Target band gap for Pb2TeSe (Cm): search over share of Se replaced by S

Calculations with GLLB-SC in GPAW 26.7.0 are used to determine the share of Se replaced by S at which the band gap of Pb2TeSe (Cm) equals 1.351 eV, within 0.009 eV. The calculations used structures previously relaxed with r2SCAN. Calculations are available only at the following settings: 0, 33.3, 66.7 and 100 %.

The first run, at 0 %, gives 1.261 eV.

The first run used the extreme setting at one end of the available range, and its value was already too low. Only settings on one side of it could therefore raise the value, and the next run used 66.7 %, which gave 1.354 eV.

This is within the tolerance, and the search was stopped after two runs.

An interpolation between runs places exactly 1.351 eV at about 64.5 %.